At what biaxial strain in the (10-10) plane does the minimum direct gap of GaCuO2 (R-3m) come to 2.469 eV, within a tolerance of 0.008 eV? Calculations with TASK in VASP 6.6.1 are used to find out. Before these calculations, each structure was relaxed with HSE06. For this question the available runs cover -0.5, 0, +0.5 and +1 % only.

The search begins at 0 %, where the result is 2.579 eV.

That is above the target, but one run alone does not reveal the direction to take. A second run at -0.5 % yields 2.639 eV.

By a linear estimate from the last two runs, the target should lie near +0.92 %. Using the closest available setting, +1 %, gives 2.473 eV.

This result lies within the tolerance, and the search ends.